### Progress on screening crystals of the Cu3Au type by bulk modulus

The aim here is to find, among 11 crystals of the Cu3Au type, one with a bulk modulus of 205 GPa to within 8 GPa. Each candidate gets its own MACE-MPA-0 calculation in MACE, one after the other. Earlier calculations already give the mean nearest-neighbour distance of each candidate, listed below.

\begin{tabular}{lr}
\hline
candidate & mean nearest-neighbour distance (Å) \\
\hline
Ni3Ge & 2.5288 \\
Zn3Au & 2.7902 \\
TaRh3 & 2.7599 \\
Al3Cu & 2.7675 \\
Al3In & 2.9867 \\
CaIn3 & 3.3446 \\
SrGa3 & 3.2160 \\
Co3Tc & 2.5377 \\
ScGa3 & 2.9177 \\
PdMo3 & 2.8059 \\
Ni3Si & 2.4789 \\
\hline
\end{tabular}

Among crystals of the Cu3Au type, a larger mean nearest-neighbour distance has mostly gone with a lower bulk modulus in earlier results, so that is our guide here.

1. We began with Ni3Ge, whose bulk modulus comes out at 189 GPa.
2. That is too low, so we moved to a crystal with a smaller mean nearest-neighbour distance: Ni3Si, at 2.4789 Å. It gives 210 GPa.

That matches the target of 205 GPa, so this crystal is our answer and the search is done.